Which of the crystals that contain cadmium has the wanted effective electron mass

We search 14 crystals that contain cadmium for an effective electron mass of 0.07 mₑ, within 0.01 mₑ, calculating one candidate at a time with LDA in SIESTA. A relaxation with PBE preceded these calculations and fixed the structures.

Earlier calculations give the minimum direct gap of each candidate:

```
candidate,structure,minimum direct gap (eV)
Y2CdSe4,spinel,0.468
Al2CdSe4,spinel,1.197
Zn3CdO4,P-4m2,0.329
CdSi2SnO7,C2,2.572
Zn2CdSnO4,C2/m,1.154
Tl2CdSnTe4,I-42m,0.495
ZnCdSn2O4,Imm2,1.322
MgCdSn2O4,Imm2,1.350
Mg3CdO4,P-4m2,1.644
Mg2Cd3Te4S,Cm,0.991
HfCdO3,Cm,2.087
Sc2CdO4,spinel,2.623
Cs2Cd2Br3Cl3,P-6m2,2.933
ScInCdO4,Imma,1.777
```

Within crystals that contain cadmium, earlier results link a larger minimum direct gap to a larger effective electron mass in most cases. This points the search to the next candidate.

The calculation for Zn2CdSnO4, the first candidate, gives 0.42 mₑ. This is too high, so a crystal with a smaller minimum direct gap is next: Tl2CdSnTe4, with 0.495 eV. It gives 0.17 mₑ. The last value is too high. A smaller minimum direct gap points to Zn3CdO4, at 0.329 eV, which gives 0.08 mₑ. The search stops here, since this crystal meets the requirement. It took three runs.